### CsCdCl3 (cubic perovskite): biaxial strain in the (001) plane required for a given minimum direct gap

The biaxial strain in the (001) plane at which the minimum direct gap of CsCdCl3 (cubic perovskite) equals 2.656 eV, to within 0.010 eV, is found by calculations in Quantum ESPRESSO with rSCAN. Before these calculations, the structures were relaxed with r2SCAN. The set of settings for which results can be obtained is limited to 0, +1.5, +3 and +4.5 %.

A first calculation at +3 % returns 2.560 eV. This is too low. One run does not show which way to go, so a second run is made at 0 %. It gives 2.745 eV.

A line through the last two points meets the target at about +1.4 %. The run at +1.5 %, the nearest setting, yields 2.652 eV. This meets the target 2.656 eV within the tolerance. The search ends, having taken three runs.